At which strain along [110] under uniaxial stress does the density of Ta (bcc) come to 16.419 g/cm³, to within 0.008 g/cm³? We answer this question with PBE calculations in VASP 6.6.1. Runs may be carried out at 0, +0.8, +1.6 and +2.4 %, and at no other settings.

A first calculation at +2.4 % gives a value of 16.305 g/cm³. Because stretching a crystal usually lowers its density, a result that is too low tells us on which side of the current setting to look. The next run uses +1.6 % and yields 16.350 g/cm³.

A linear estimate from the last two results places the target near +0.37 %. We therefore run at 0 %, the nearest setting available, and obtain 16.441 g/cm³. The results at 0 % and +1.6 % lie on either side of the target, so we choose +0.8 %, which lies between them. This gives 16.400 g/cm³. Between the neighbouring settings 0 % and +0.8 % the result passes through the target value 16.419 g/cm³, but neither setting brings it within the tolerance. The best available choice is +0.8 %, which gives 16.400 g/cm³. A linear estimate between the two results places the target near +0.43 %.